### Target maximum atomic spin moment in crystals of space group Pmm2 that contain ruthenium: candidate search

The question is which of 8 crystals of space group Pmm2 that contain ruthenium reaches a maximum atomic spin moment of 1.29 μB within 0.09 μB. Calculations with PBEsol in Quantum ESPRESSO address one candidate at a time. Earlier calculations give the following values of density of states near the Fermi level for the candidates.

```
candidate    DOS within 0.2 eV of the Fermi level (states/eV per atom)
Ba2TiRuO6                                                        0.388
MnFeNi5Ru                                                        1.065
Al5Ag2IrRu                                                       0.682
Co6RhRu                                                          1.123
TaRuPb2O6                                                        0.290
Fe2CoPt2Ru3                                                      1.146
Co2Ni3PdRu2                                                      1.532
Al5Ni2IrRu                                                       0.731
```

For crystals of space group Pmm2 that contain ruthenium, earlier results indicate that densities of states near the Fermi level and maximum atomic spin moments mostly rise together. Candidates are chosen accordingly.

First candidate: TaRuPb2O6. Its maximum atomic spin moment is 0.56 μB.

The value is too low. Al5Ag2IrRu, with a higher density of states near the Fermi level of 0.682 states/eV per atom, comes next and gives 0.60 μB.

Below target. MnFeNi5Ru, whose density of states near the Fermi level is higher at 1.065 states/eV per atom, gives 2.73 μB.

By a linear estimate from the last two results, the target lies at about 0.806 states/eV per atom in density of states near the Fermi level. Next is Al5Ni2IrRu (0.731 states/eV per atom): 0.68 μB.

Outcome: no match. Expected density of states near the Fermi level: 0.731 states/eV per atom to 1.065 states/eV per atom, based on results to date and the rule guiding the search. Untried candidates in this interval: none. Closest: Al5Ni2IrRu, at 0.68 μB. Total: four runs.